**Tuning the density of TiTa2W3 (P2/m) by biaxial strain in the (100) plane**

At which biaxial strain in the (100) plane the density of TiTa2W3 (P2/m) reaches 16.20 g/cm³, within 0.03 g/cm³, is determined below by a series of r2SCAN calculations in VASP. The available runs are restricted to the settings -1.2, 0, +1.2 and +2.4 %.

The initial run is made at 0 % and gives 16.02 g/cm³.

The last value was too low. Because stretching a crystal usually lowers its density, the search continued at -1.2 %, where the value is 16.20 g/cm³. With 16.20 g/cm³ at -1.2 %, the target of 16.20 g/cm³ is met. In total, two runs were needed.